**Volume per atom as a selection criterion for crystals of space group C2/m**

Among 11 crystals of space group C2/m we look for a crystal whose volume per atom is 9.773 Å³ to within 0.100 Å³. Each candidate is calculated separately with rSCAN, using VASP.

The following table gives the known mean atomic mass of every candidate.

| candidate | mean atomic mass (u) |
|---|---|
| Li3AlGa2O6 | 23.6 |
| Mg2C3 | 16.9 |
| Si3GeO8 | 23.7 |
| Li2AlGaO4 | 21.8 |
| Na2AlGaO4 | 25.8 |
| Zr7NbN8 | 52.7 |
| LaSc6InN8 | 39.7 |
| Be5Al4Fe2 | 24.1 |
| AlInO3 | 38.0 |
| Hf7NbN8 | 90.9 |
| Ti7NbN8 | 33.8 |

Earlier results for crystals of space group C2/m show that those with a higher mean atomic mass mostly have a larger volume per atom. This guides the choice of candidates.

The first candidate is Si3GeO8. Its volume per atom comes out as 8.129 Å³. The value is too low. Moving to a higher mean atomic mass, we calculate LaSc6InN8, whose mean atomic mass is 39.7 u, and obtain 12.547 Å³. From a linear estimate, the target corresponds to a mean atomic mass of roughly 29.7 u. We therefore calculate Na2AlGaO4, whose mean atomic mass of 25.8 u is nearest to this, and obtain 9.755 Å³. This crystal is the one sought, and the search ends.